Among 13 crystals of space group C2/c, we look for one with a minimum direct gap of 3.601 eV, within 0.090 eV, calculating the minimum direct gap with PBE in Quantum ESPRESSO 7.5 for one candidate at a time. We used structures that had previously been relaxed with PBEsol.

The mean atomic mass is already known for every candidate and is listed below.

| candidate | mean atomic mass (u) |
|---|---|
| AlAuO3 | 54.39 |
| Sr2ScTaO6 | 49.71 |
| Nb2O5 | 37.97 |
| LaNbO4 | 49.30 |
| MgGeO3 | 28.99 |
| Sr2ScBiO6 | 52.52 |
| PdSeO4 | 41.56 |
| MgTiO3 | 24.03 |
| ScAuO3 | 57.98 |
| GaAuO3 | 62.94 |
| MgSiO3 | 20.08 |
| SbO2 | 51.25 |
| Hg2P3Cl | 88.26 |

For crystals of space group C2/c, earlier results indicate that the minimum direct gap is mostly smaller where the mean atomic mass is higher. We rely on this when choosing candidates. For SbO2, the first candidate, we obtain 2.376 eV. Since the value is too low, the next candidate should have a lower mean atomic mass. We chose MgGeO3, with 28.99 u, and found 2.870 eV. This is too low, so we turn to a crystal with a lower mean atomic mass: MgSiO3, whose mean atomic mass is 20.08 u. It gives 4.862 eV. Drawing a straight line through the last two points, we expect the target at a mean atomic mass of roughly 25.72 u. MgTiO3, at 24.03 u, is the nearest of those remaining and gives 3.572 eV. This meets the target of 3.601 eV within the tolerance, so the search ends with this crystal.